The problem is to find the biaxial strain in the (10-10) plane at which the density of states near the Fermi level of CoRh (WC type) reaches 1.297 states/eV per atom, within 0.009 states/eV per atom. Calculations with PBEsol in VASP are used to answer it. Only the settings -2.4, -1.2, 0, +1.2 and +2.4 % may be used for runs. Intermediate values are not accessible.

The first run, at 0 %, gives 1.232 states/eV per atom. This value is too low. One run alone cannot show which way to go, so we next calculate at +1.2 %, with the result 1.197 states/eV per atom.

A straight line through the last two runs reaches the target at about -2.2 %. The nearest available setting is -2.4 %, which gives 1.367 states/eV per atom. From a linear estimate based on the last two runs, the target should be reached at about -0.9 %. The run at -1.2 %, the nearest possible setting, gives 1.291 states/eV per atom. The result therefore meets the target within the tolerance. In total, four runs were needed.